This search targets a band gap of 0.728 eV (within 0.008 eV) for W3MoS8 (P-6m2), varying the biaxial strain in the (0001) plane. All runs use LDA in SIESTA. Runs can be performed at -4.5, -3, -1.5 and 0 %, but not at any intermediate setting.

We start at 0 %, which gives 0.691 eV.

Starting from an extreme setting, the first result came out too low. This leaves the settings on one side only, and the next run, with -3 %, yields 0.771 eV.

Fitting a straight line to the last two runs gives about -1.4 %. Running at -1.5 %, the nearest setting, yields 0.725 eV.

This is within the tolerance, so the search ends here after three runs.